Among 12 crystals of space group R3m, one with a minimum direct gap of 3.11 eV, within 0.10 eV, is sought. Candidates are calculated one at a time with LDA in GPAW 26.7.0. The structures used here are those relaxed with PBE.

The candidates, with their known mean atomic mass:

```
candidate  mean atomic mass (u)
AlIn3AsP3                    67
ZrSiC2                       36
TiSiC2                       25
NaNbO3                       33
Mg2PBr                       40
Al2SbAs                      63
CdZnS2                       60
Cu3TeS3Cl                    56
SiC3                         16
RbLiTa2O6                    55
GaAlAs2                      62
HfSiC2                       58
```

For crystals of space group R3m, earlier results link a higher mean atomic mass mostly to a smaller minimum direct gap. The search uses this to choose candidates.

First candidate: Mg2PBr, giving 0.23 eV. To bring the value up, SiC3 with a lower mean atomic mass (16 u) is calculated next: 3.05 eV. With the result inside the tolerance of the target, this crystal is the one sought. The search took two runs.